In this example, runs with vdW-DF-C09 in SIESTA 5.4.2 are made at different settings of biaxial strain in the (0001) plane until the mean nearest-neighbour distance of Zr2Hf3N5 (R-3m) lies within 0.0006 Å of 2.2400 Å. Only the settings -1.5, -1, -0.5 and 0 % can be computed.

The first run, at 0 %, gives 2.2527 Å. So far the value is too high. It is known that stretching a crystal usually moves its atoms apart. The search therefore moves to -0.5 %, with the result 2.2484 Å. From a linear estimate based on the last two runs, the target should be reached at roughly -1.48 %. The nearest available setting is -1.5 %, so the next run is made there. It gives 2.2397 Å. This meets the target of 2.2400 Å within the tolerance. The search is complete.